At what biaxial strain in the (0001) plane does the density of MnTe (NiAs type) come to 6.62 g/cm³, within 0.01 g/cm³? This is settled by calculations with GPAW using PBE. Because runs can be performed only at -3, -2, -1 and 0 %, the discussion that follows is confined to these settings.

The opening run is made at 0 % and returns 6.54 g/cm³. The result so far was too low, and since stretching a crystal usually lowers its density, the next run used -2 %, which gave 6.70 g/cm³.

Linear estimation from the two most recent results places the target near -1.0 %. The closest setting on offer is -1 %, where the result is 6.62 g/cm³. This value is within the tolerance of the target, so no further runs were needed, and the search was complete after three runs.